**Locating the share of Pt replaced by Sn at which PtTe2 (CdI2 type) reaches a set density**

Using VASP with PBEsol, we vary the share of Pt replaced by Sn for PtTe2 (CdI2 type) until its density comes to 9.302 g/cm³, within 0.200 g/cm³. Calculations can be done at 0, 25, 50, 75 and 100 % only, which sets the resolution of the answer.

The first run, at 0 %, gives 10.277 g/cm³. Run one was made at the edge of the available settings. Its value was too high, which leaves settings on one side only. Setting 50 % comes next and gives 8.470 g/cm³. A straight line through the last two runs reaches the target at about 27 %. The nearest available setting is 25 %, which gives 9.347 g/cm³. That meets the target of 9.302 g/cm³ within the tolerance. The search ends after three runs.